**Films with (11-20) faces: locating a crystal by its minimum direct gap**

The aim is to find, among 11 films with (11-20) faces, one with a minimum direct gap of 1.531 eV (tolerance 0.060 eV). Each candidate is calculated in turn with PBEsol in VASP 6.6.1.

For reference, here is the mean nearest-neighbour distance of every candidate, taken from earlier calculations:

| candidate | crystal structure | film | mean nearest-neighbour distance (Å) |
|---|---|---|---|
| GaAlN2(11-20) | P3m1 | 9.4 Å | 1.8645 |
| LiScS2(11-20) | P-6m2 | 8.7 Å | 2.4541 |
| Ca4Sb2Se(11-20) | P-6m2 | 5.0 Å | 2.8792 |
| MgS2(11-20) | R-3m | 3.9 Å | 2.2012 |
| BaSrO2(11-20) | P-6m2 | 9.1 Å | 2.4687 |
| MgZnO2(11-20) | R3m | 4.8 Å | 1.8935 |
| Ba2PCl(11-20) | R-3m | 6.9 Å | 3.0676 |
| ZnHgSeS(11-20) | R3m | 4.0 Å | 2.3461 |
| InBSb2(11-20) | P3m1 | 4.0 Å | 2.3487 |
| Al5Sb4As(11-20) | R3m | 8.6 Å | 2.5970 |
| Al2GaN3(11-20) | P3m1 | 9.4 Å | 1.8570 |

Earlier results for films with (11-20) faces show that those with a larger mean nearest-neighbour distance mostly have a smaller minimum direct gap. That guides the choice here. The first run, for Ca4Sb2Se(11-20), gives 0.788 eV. The result is too low. LiScS2(11-20), whose mean nearest-neighbour distance is 2.4541 Å and so smaller, gives 1.651 eV. A straight line through the last two results puts the target at a mean nearest-neighbour distance of about 2.5132 Å. The closest remaining candidate is BaSrO2(11-20) (2.4687 Å), which gives 1.022 eV. Result after three runs: no hit. Based on the values so far and the search rule, the crystal being sought should have a mean nearest-neighbour distance between 2.4541 Å and 2.4687 Å, but none of the untried candidates falls in that range. Closest was LiScS2(11-20) at 1.651 eV.